## Finding the biaxial strain in the (11-20) plane at which GaIn4Sb2P3 (R3m) reaches a target volume per atom

For GaIn4Sb2P3 (R3m), which biaxial strain in the (11-20) plane brings the volume per atom to 26.8 Å³? We accept a result within 0.1 Å³. Calculations are done with PBEsol, using VASP 6.6.1. The available settings are -4.5, -3, -1.5 and 0 %. No other values can be run.

First run: 0 %. Result: 27.8 Å³. The current result is too high. We know that stretching a crystal usually gives it more volume. So we move to −1.5 %. The result there is 27.4 Å³. That moved toward the target but did not reach it. We continue to −4.5 %, which gives 26.4 Å³. A straight line through the last two runs reaches the target at about −3.3 %. The nearest available setting is −3 %. It gives 26.9 Å³. That is close enough to 26.8 Å³. We stop here.